## Tuning the band gap of Si5GeC6 (P3m1) through the biaxial strain in the (0001) plane

Calculations with PBE in the unnamed plane-wave code are used to find the biaxial strain in the (0001) plane at which Si5GeC6 (P3m1) has a band gap of 1.511 eV, to within 0.020 eV. The choice is limited to -4.5, -3, -1.5 and 0 %, because runs were possible only at these settings.

We start at 0 %, which gives 1.758 eV. With the first run at the limit of the range and its value too high, only the settings on the far side were left to try. -1.5 % came next and gave 1.660 eV. The last step was in the right direction but too short. Continuing to -3 % gives 1.501 eV. The result lies close enough to 1.511 eV to count as a match, and the search stopped here.

The runs described so far are summarised below in the order in which they were made.

```
strain (%),band gap (eV)
0,1.758
-1.5,1.660
-3,1.501
```